Strain along [001] under uniaxial stress required for a target effective hole mass in NaSi (C2/c)

This entry documents a search for the strain along [001] under uniaxial stress at which NaSi (C2/c) attains an effective hole mass of 0.74 mₑ (tolerance 0.01 mₑ), using GLLB-SC in GPAW. The crystal structures were relaxed beforehand with PBEsol. Calculations are available only at the following settings: -2, -1, 0, +1 and +2 %.

The first run, at 0 %, gives 0.71 mₑ. The value is too low, and a single point does not indicate the direction of change. A second run at −1 % gives 0.73 mₑ. The search therefore ends, having required two runs in total.